The task is to find, among 11 crystals that contain oxygen, one whose shear modulus equals 27 GPa to within 2 GPa. Candidates are calculated one after another with PBE+D3(BJ), using the unnamed plane-wave code.

Previous calculations have established the formation energy of all the candidates, which are summarised in the table below.

```
candidate  structure  formation energy (eV/atom)
CuSnO2          P4mm                      -0.790
Mg2SiSnO6         R3                      -2.452
MgCdH4O4        C2/m                      -1.414
Ta2W2O11        R-3m                      -2.455
ZnCdSn2O6         R3                      -1.519
As4S3O3           C2                      -0.621
CsRb5O6         Imm2                      -1.094
Ta2WMoO11        R3m                      -2.415
AuO2            Cmcm                       0.244
CrMoO6            Pm                      -1.763
WMoO4             Cm                      -1.900
```

Among crystals that contain oxygen, previous calculations indicate that a higher formation energy usually goes with a lower shear modulus. This trend informs which candidate to examine next.

1. The search starts with As4S3O3, which gives 9 GPa.
2. The last result lies below the target, which points to a crystal with a lower formation energy. CsRb5O6, at -1.094 eV/atom, produces 10 GPa.
3. Since the value is too low, the next candidate should have a lower formation energy. CrMoO6, with -1.763 eV/atom, gives 9 GPa.
4. The outcome for CrMoO6 runs against the rule of thumb and takes the value away from the target. Other factors besides the formation energy must play a part, and the search continues. With the value below the target, Ta2WMoO11 is chosen for its lower formation energy of -2.415 eV/atom. Its result is 27 GPa.

This is the crystal the search was meant to find, and it took four runs to reach it.